The question addressed was which of 12 crystals that contain gallium attains a formation energy of -2.180 eV/atom, within 0.070 eV/atom. The formation energy was calculated successively for single candidates, using SevenNet-l3i5 with SevenNet 0.13.0. From earlier calculations, the following values of volume per atom are available for the candidates.

| candidate | structure | volume per atom (Å³) |
|---|---|---|
| AlGa2InSb3As | Cm | 29.79 |
| Li2GaInO4 | C222_1 | 12.87 |
| CeGa2Ir2 | I4/mmm | 18.53 |
| Ga3As2P | Imm2 | 22.65 |
| GdGa3O6 | R3 | 11.21 |
| YGaCu2O4 | Imm2 | 13.46 |
| Y6AlGaC2 | Fm-3m | 23.27 |
| GaIn3O6 | R3 | 12.40 |
| LiGa2Pt | Heusler | 14.74 |
| Al3GaPN3 | Pm | 12.76 |
| GaMo4Se8 | F-43m | 21.03 |
| Ga5As2PN2 | Cm | 17.52 |

The selection is guided by earlier results for crystals that contain gallium, in which a larger volume per atom mostly went with a higher formation energy. The calculations began with Al3GaPN3, whose formation energy came out as -0.827 eV/atom. A result above the target was obtained, so GdGa3O6 was selected, having a smaller volume per atom of 11.21 Å³. The calculation gave -2.176 eV/atom. This crystal is therefore the one that was sought, and the search is ended.